## On the pressure required for a given maximum atomic spin moment in CrB2 (P6/mmm)

At which pressure does the maximum atomic spin moment of CrB2 (P6/mmm) reach 0.7 μB, within 0.1 μB? This was determined by PBE calculations in VASP. The setting may take the values 0, 4, 8 and 16 GPa and no others.

The first run, at 0 GPa, gives 1.2 μB. With the first run at the outermost setting and its value too high, only settings on the opposite side are left to consider. The next run, at 4 GPa, gives 1.0 μB. A straight line through the last two runs reaches the target at about 10.0 GPa. The nearest available setting, 8 GPa, gives 0.9 μB. A linear estimate from the last two results places the target near 16.0 GPa, so the next run is made at 16 GPa, yielding 0.7 μB. This agrees with the target of 0.7 μB within the tolerance, and the search ends after four runs.